Selection by band gap from crystals that contain zirconium

Candidates are taken from 10 crystals that contain zirconium and calculated one by one with Quantum ESPRESSO at the PBEsol level, until one has a band gap within 0.10 eV of 3.28 eV.

For each candidate, the formation energy from earlier calculations is listed below.

| candidate | structure | formation energy (eV/atom) |
|---|---|---|
| Zr4Nb2CN5 | Pm | −1.59 |
| Zr2TiGeO8 | C222 | −2.91 |
| SrCaZrTiO6 | Pmm2 | −3.27 |
| Zr3Nb3SnSb | R3 | −0.31 |
| ZrTiSn2O6 | Fm-3m | −2.35 |
| Zr3Hf2O10 | R-3m | −3.54 |
| ZrNb2RuN4 | P-6m2 | −0.88 |
| Zr2HfSi3N8 | P1 | −1.27 |
| Zr3TiH8 | I4/mmm | −0.65 |
| Sr3ZrHfO7 | I4mm | −3.31 |

Trend used for selection, valid for crystals that contain zirconium: a higher formation energy usually goes with a smaller band gap, according to earlier results.

For Zr3Nb3SnSb, the first candidate, the calculation gives 0.00 eV. Below target. A candidate with a lower formation energy is taken: Zr2TiGeO8, formation energy = −2.91 eV/atom, giving 2.90 eV. Linear estimate from the last two results: formation energy ≈ −3.25 eV/atom. Nearest remaining candidate: SrCaZrTiO6 (−3.27 eV/atom), result 2.78 eV. With SrCaZrTiO6, the search moved away from the target, showing that formation energy is not all that counts. Since the value is below the target, Zr3Hf2O10 is chosen for its lower formation energy (−3.54 eV/atom). Result: 3.44 eV. A straight line through the last two results puts the target at a formation energy of about −3.47 eV/atom. Of the candidates left, Sr3ZrHfO7 comes nearest, at −3.31 eV/atom, and it gives 3.30 eV. The crystal sought has been found, after five runs.